**Which of the antimony-doped crystals meets a substitution energy target**

Target substitution energy 4.3 eV, tolerance 0.1 eV, among 10 antimony-doped crystals. Calculations one candidate at a time, PBE+D3(BJ) in the unnamed plane-wave code. Known change in volume per atom per candidate, taken from previous calculations:

```
candidate    crystal structure                                                              defect  change in volume (%)
NbMoS4                   P-6m2  Sb-doped, +3% biaxial strain in the (0001) plane, cell of 24 atoms                  0.23
Pt2Se3S                   P3m1                                          Sb-doped, cell of 24 atoms                  0.97
NbW2MoSe8                 P3m1                                          Sb-doped, cell of 48 atoms                  2.04
MoTe4Br                    P-1                                          Sb-doped, cell of 24 atoms                 −1.23
MoTe2                   P2_1/m                                          Sb-doped, cell of 24 atoms                 −0.85
Ga2TeSe                   P3m1                                          Sb-doped, cell of 48 atoms                  0.06
Ti4Te3Se3S2               P3m1                                          Sb-doped, cell of 36 atoms                 −1.04
HfSnSe2S2                 P3m1                                          Sb-doped, cell of 24 atoms                 −0.26
GaIn7TeSe7                P3m1                                          Sb-doped, cell of 64 atoms                  0.35
MgZnH4O4                  C2/m                                          Sb-doped, cell of 40 atoms                  7.43
```

Guide for the search: in antimony-doped crystals, earlier results pair a larger change in volume per atom mostly with a higher substitution energy.

Run 1: Sb-doped MoTe2. Result 0.6 eV. Being below the target, this result points to a crystal with a larger change in volume per atom. Sb-doped NbW2MoSe8, whose change in volume per atom is 2.04 %, gives 4.3 eV. The target was 4.3 eV, and this crystal meets it. Search stopped after two runs.